The question is at which pressure the lattice parameter c of Fe2NiPd (P3m1) reaches 8.0488 Å, within 0.0200 Å. Calculations with PET-OMat-S in UPET answer it. Runs are available only at 0, 5, 10 and 15 GPa.

The first setting is 5 GPa. It gives 8.3976 Å. The last result was too high. The next setting was chosen on the side indicated by a known effect. That effect is that pressure usually shortens the lattice parameters. With 10 GPa, the value is 8.0569 Å. No further runs are needed. The tolerance is met.